This section finds the biaxial strain in the (0001) plane at which the band gap of WMoTe2Se2 (P-6m2) comes to 0.34 eV, within 0.01 eV, using calculations with r2SCAN+D3(BJ) in VASP 6.6.1. Calculations are available only at -0.5, 0, +0.5 and +1 %.

Starting at 0 %, the result is 0.39 eV. The result lies above the target. Since one run cannot show the direction, a second one is made at −0.5 %. It yields 0.45 eV. A straight line through the last two runs reaches the target at about +0.42 %. The nearest available setting is +0.5 %, which gives 0.34 eV. The result is within the tolerance, and with that the search is complete after three runs.

All the runs described above are collected in the following table, in the order they were carried out.

```
strain (%)	band gap (eV)
0	0.39
-0.5	0.45
0.5	0.34
```